**On the thickness of a hydrogen-capped film with (001) faces required for a chosen electron affinity in Sn (diamond)**

At which thickness of a hydrogen-capped film with (001) faces does the electron affinity of Sn (diamond) reach 3.5 eV, within 0.1 eV? Calculations with PBE+D3(BJ) in CP2K are used to find out. The geometries come from an earlier relaxation with PBEsol. Only the settings 6.5, 9.8, 13.1 and 16.4 Å can be computed.

The first run, at 9.8 Å, gives 3.9 eV. The value is above the target, but the direction of change is not yet known. At 6.5 Å, a second run gives 3.5 eV. This is within the tolerance, and the search ends.